Search over strain along [001] under uniaxial stress for a given volume per atom of MnFe2CoNi8 (P4/mmm)

Aim: find the strain along [001] under uniaxial stress at which the volume per atom of MnFe2CoNi8 (P4/mmm) reaches 11.14 Å³, within 0.01 Å³. Calculations with MEAM in LAMMPS answer this. Runs are possible only at -4.5, -3, -1.5 and 0 %.

At 0 %, the first run gives 11.24 Å³. The value so far is too high. Since stretching a crystal usually gives it more volume, the next setting is −1.5 %. It gives 11.19 Å³. From the last two runs, a straight line puts the target at about −3.0 %. At −3 %, the closest setting, the run gives 11.14 Å³. This matches 11.14 Å³ within the tolerance. The search stops after three runs.